Calculations with PBEsol in VASP 6.6.1 were used to locate the biaxial strain in the (001) plane at which the volume per atom of Nb2W3 (Fmmm) came to 16.511 Å³, within 0.050 Å³. Only the settings -3, -1.5, 0, +1.5 and +3 % were available for the calculations.

We started at 0 % and obtained 16.288 Å³. The result was too low, so the next setting was taken on the side indicated by the relation that stretching a crystal usually gives it more volume. +1.5 % was then calculated, giving 16.530 Å³. This value fell within the tolerance, so the search was concluded after two runs.